# The mean nearest-neighbour distance of HfTiO4 (Cmmm) as a function of biaxial strain in the (001) plane, with a search for a target value

Using PBEsol in GPAW 26.7.0, I searched for the biaxial strain in the (001) plane that gives HfTiO4 (Cmmm) a mean nearest-neighbour distance of 1.989 Å, within 0.002 Å. Runs were possible only at -1.6, -0.8, 0, +0.8 and +1.6 %, so the answer is limited to these settings.

The run at 0 % comes first and gives 1.986 Å.

So far the result is too low, and stretching a crystal usually moves its atoms apart. I therefore tried +1.6 % next and got 2.002 Å.

The runs at 0 % and +1.6 % lie on either side of the target, so I go to +0.8 % between them and obtain 1.994 Å.

The search ends without a match. The target, 1.989 Å, falls between the results for the neighbouring settings 0 % and +0.8 %, and neither result is within the tolerance. My best run is 0 %, with 1.986 Å. A linear estimate between the two gives about +0.30 %.